We look among 11 crystals that contain tin for one whose band gap is 0.40 eV, to within 0.10 eV. Each candidate is calculated separately with r2SCAN in VASP. Here is the formation energy of each candidate, known from earlier calculations:

| candidate | formation energy (eV/atom) |
|---|---|
| CsSnIBr2 (P4/mmm) | -1.36 |
| In5Ag4Au2Sn (Cm) | -0.02 |
| SnSbPS6 (R3) | -0.14 |
| CaGeSn2O6 (P4/mmm) | -1.73 |
| Ca6SiSnO2 (P4/mmm) | -1.73 |
| TiSnPb2O6 (R3m) | -2.09 |
| SiSn3O8 (P2/m) | -2.05 |
| Sn7C (Amm2) | 0.44 |
| CoAu2Sn (Heusler) | 0.21 |
| ZnSnO2 (R3m) | -1.25 |
| CaCu2Sn2 (Cmcm) | -0.30 |

For crystals that contain tin, earlier results point one way: a higher formation energy mostly comes with a smaller band gap. The choice of candidate follows this.

The first run, for CoAu2Sn, gives 0.00 eV.

The value falls short. A lower formation energy should help, so SnSbPS6, at -0.14 eV/atom. It gives 0.48 eV.

So this is the crystal we were looking for.